This search covers 10 crystals of space group Imm2 that contain phosphorus. The target is a density of 3.69 g/cm³, within 0.06 g/cm³. LDA calculations in CP2K are run for one candidate at a time.

The following table gives the mean atomic mass of all candidates. These values were available before the search.

```
candidate	mean atomic mass (u)
Ga3In2As3P2	73
GaB2P3	31
In5AsP4	77
AlIn4AsP4	69
In3BiAsP	110
GaIn2SbP2	81
Al2In3P5	55
Ga3As2P	65
B3PN2	15
Al2GaIn2P5	51
```

Earlier results indicate a rule for crystals of space group Imm2 that contain phosphorus. Those with a higher mean atomic mass mostly show a higher density. The search relies on this rule. We start with B3PN2. The calculation gives 3.38 g/cm³. Too low, so we move to a higher mean atomic mass. The candidate is GaB2P3, at 31 u. The calculation yields 3.72 g/cm³. This is the crystal that was looked for. No further candidates need to be checked.